# Finding the biaxial strain in the (001) plane that gives BaSrZr2O6 (Pmm2) the wanted band gap

We look for the biaxial strain in the (001) plane at which BaSrZr2O6 (Pmm2) has a band gap of 4.57 eV, within 0.01 eV, and run HSEsol calculations in the unnamed plane-wave code to find it. We take the structures from an earlier relaxation with r2SCAN. We pick the answer from -1.5, -0.75, 0, +0.75 and +1.5 %, because those are the only settings we can run.

We start at 0 % and get 4.69 eV. The value is too high. With only one run we cannot tell the direction, so a second run at -0.75 % follows and gives 4.76 eV. Fitting a straight line to the last two runs puts the target near +1.29 %. We take +1.5 %, the closest setting, which yields 4.56 eV. With this result inside the tolerance, the search is complete.